At which pressure does Mg2TiGeO6 (R3) have a lattice parameter a of 4.935 Å? A deviation of up to 0.007 Å is accepted. The search uses PET-OMat-S calculations run in UPET. Runs are possible only at the following settings: 0, 5, 10, 15 and 20 GPa.

The first run is made at 0 GPa. It gives 5.069 Å. The last result was too high. It follows from physics that pressure usually shortens the lattice parameters. The search accordingly proceeds to 10 GPa. The run gives 4.992 Å. The target is still ahead in the same direction. The run at 15 GPa gives 4.961 Å. By a straight line through the last two points, the target lies near 19.2 GPa. 20 GPa is the nearest setting available. It yields 4.933 Å. This value is within the tolerance around the target of 4.935 Å. The search is complete after four runs.